For KMgAs (P4/nmm), the biaxial strain in the (100) plane was sought at which the maximum zone-centre phonon frequency without LO shift equalled 292.11 cm⁻¹ to within 0.80 cm⁻¹. The maximum zone-centre phonon frequency without LO shift was calculated with PET-OMAD-S using UPET 0.3.1. Only the settings -3, -1.5, 0, +1.5 and +3 % were accessible to the calculations.

At +3 %, the initial calculation yielded 284.42 cm⁻¹.
Since the first run already lay at an end of the range and fell below the target, the remaining choices lay on a single side. The search moved to 0 %, where the result was 291.97 cm⁻¹.
This met the target of 292.11 cm⁻¹ within the tolerance, and no further runs were made.